We wish to know the strain along [0001] under uniaxial stress at which the density of Al4GaAs5 (R3m) comes to 4.055 g/cm³, give or take 0.005 g/cm³. Calculations with LDA, carried out in CP2K, will settle the question. The settings at which a run can be made are -1.2, 0, +1.2 and +2.4 %, and none besides.

At 0 % the calculation gives 4.112 g/cm³. Our value is too high at this stage. Since stretching a crystal usually lowers its density, the next setting to try is +1.2 %, and it gives 4.082 g/cm³. From a linear estimate, about +2.3 % should hit the target. The closest available setting is +2.4 %, and its result is 4.052 g/cm³. We are within the tolerance, so the search is complete.